This search looked for a crystal among 11 point defects in crystals that contain scandium whose gap between filled and empty levels was 4.024 eV to within 0.100 eV. Each candidate was calculated separately with HSE06 in the unnamed plane-wave code.

Earlier calculations had already given distance to the site's neighbours for every candidate. These values are listed below.

```
candidate,crystal structure,defect,mean distance to neighbours (Å)
ScZrAgSe4,Imma,"Al-doped, cell of 28 atoms",2.58
CuScO2,P6_3/mmc,"S-doped, cell of 32 atoms",2.11
ScZrAgS4,Imma,"Cl-doped, cell of 28 atoms",2.77
Sc2S3,Fddd,"Y-doped, cell of 40 atoms",2.69
Sc2Ge2O7,C2/m,"In-doped, cell of 33 atoms",2.01
BaScCuSe3,Cmcm,"As-doped, cell of 36 atoms",2.39
ScVO4,I4_1/a,"In-doped, cell of 24 atoms",2.08
ScSiSe3,–,"Ge-doped, sheet, cell of 40 atoms",2.35
CaSc2O4,Cmcm,"In-doped, cell of 42 atoms",2.28
ScNbO4,P2/c,25% V,1.91
Sc2Se3,R-3,"Sn-doped, cell of 40 atoms",2.81
```

The choice was guided by earlier results for point defects in crystals that contain scandium: in most of them, a larger distance to the site's neighbours came with a smaller gap between filled and empty levels.

For the first candidate, Cl-doped ScZrAgS4, the calculated gap between filled and empty levels was 0.000 eV. Since the last result fell short of the target, ScNbO4 with 25% V was tried next, as its distance to the site's neighbours of 1.91 Å was smaller. It gave 4.078 eV. The tolerance was met with this crystal, and the search ended.